Among 12 crystals that contain niobium, we look for one whose formation energy comes to -1.112 eV/atom within 0.100 eV/atom, calculating the formation energy with r2SCAN in the unnamed plane-wave code for one candidate after another.

The mean nearest-neighbour distance of each candidate is already known from earlier calculations and is listed in the following table.

| candidate | mean nearest-neighbour distance (Å) |
|---|---|
| Nb2CoNi2Si4 (P3m1) | 2.351 |
| Sr3MgNb2O9 (P-3m1) | 2.131 |
| Nb3Mo (Cmcm) | 2.779 |
| HfNb3O8 (Imm2) | 2.007 |
| ZrNb2WN4 (P3m1) | 2.181 |
| Nb2V3Mo (R-3m) | 2.681 |
| Hf2Ti3NbN6 (Cm) | 2.136 |
| NbSi4C5 (P3m1) | 1.911 |
| BaNbSbO6 (P312) | 2.073 |
| TaNb3O8 (P2/m) | 1.993 |
| Hf2TiNbO8 (C2/m) | 2.007 |
| MgTaNbO6 (P-42_1m) | 1.989 |

The candidates are chosen with a rule drawn from earlier results for crystals that contain niobium, in which those with a larger mean nearest-neighbour distance have mostly shown a higher formation energy.

A first calculation, for Hf2TiNbO8, gives -3.375 eV/atom. Being too low, this points towards a larger mean nearest-neighbour distance. The candidate Nb2CoNi2Si4, with a mean nearest-neighbour distance of 2.351 Å, gives -0.200 eV/atom. A straight line through the last two results puts the target at a mean nearest-neighbour distance of about 2.252 Å. Of the candidates left, ZrNb2WN4 comes nearest, with 2.181 Å, and it gives -1.116 eV/atom. With this value inside the tolerance, the crystal in question has been found.